Using PBE in VASP, we look for the share of Te replaced by Se at which SnTe (rock salt) reaches a density of 6.209 g/cm³, allowing 0.020 g/cm³ either way. Runs can only be done at the following settings: 0, 25, 50, 75 and 100 %.

Our first run is at 75 %, with a result of 5.991 g/cm³. That is too low, and from one run we cannot tell which way to go, so the second run is at 25 %. It gives 6.139 g/cm³.

The last two runs, joined by a straight line, point to about 1 %. So we take 0 %, the closest available setting, which gives 6.221 g/cm³. This falls inside the tolerance, so the search is finished.